This search determines the strain along [110] under uniaxial stress that brings the mean nearest-neighbour distance of Ba2NbRuO6 (P4/mmm) to 2.1618 Å, within 0.0006 Å. Calculations use r2SCAN and are performed in VASP 6.6.1. Runs are available only at the following settings: 0, +1, +2 and +3 %.

The first run is made at 0 % and gives 2.1600 Å.

The current result is too low. It is known that stretching a crystal usually moves its atoms apart. Accordingly, +2 % is chosen next. Result: 2.1663 Å.

From a linear estimate the target lies at about +0.6 %. At +1 %, the nearest available setting, the value is 2.1631 Å.

Since the target of 2.1618 Å lies between the results for the adjacent settings 0 % and +1 %, and neither is within the tolerance, the search stops here. Best result: +1 %, with 2.1631 Å. The straight line joining both results crosses the target at roughly +0.6 %.